For AlGa3SbAs2P (Pm), we looked for the biaxial strain in the (001) plane at which the density was 4.55 g/cm³, give or take 0.01 g/cm³. We ran GFN1-xTB in tblite at one setting after another. We restricted ourselves to -1.5, -0.75, 0, +0.75 and +1.5 %, because no calculations could be carried out at any other setting.

We began with a run at 0 %, which gave 4.63 g/cm³.

We were too high at this stage. Since stretching a crystal usually lowers its density, we moved to +1.5 %, on the side that should correct this. That run gave 4.55 g/cm³. The value lay within the tolerance, and the search was complete after two runs.